Which of 10 crystals of three elements has a band gap of 3.01 eV, within 0.10 eV? We calculate the band gap one candidate at a time with MS2 in VASP. Before these calculations, PBEsol relaxes all crystal structures. The following table gives the known mean atomic mass for each candidate.

| candidate | structure | mean atomic mass (u) |
|---|---|---|
| TaSiGe | P4/nmm | 94 |
| SrPt2As2 | P4/nmm | 126 |
| K3CoF6 | Fm-3m | 29 |
| CeCu2Si2 | I4/mmm | 65 |
| Hf3GeO8 | C2/m | 61 |
| Pd3PtGe4 | Pm | 101 |
| TaVO5 | P2/m | 45 |
| MnGa2Fe | P4/mmm | 63 |
| HfSn3O8 | Pmmm | 55 |
| MnCO3 | R-3c | 23 |

The search relies on earlier results for crystals of three elements, in which a higher mean atomic mass mostly comes with a smaller band gap. We start with TaVO5, which gives 0.74 eV. The last value lies below the target, so the next candidate needs a lower mean atomic mass. We choose MnCO3 (23 u), which gives 3.01 eV. This crystal is the one the search looks for, so it ends here.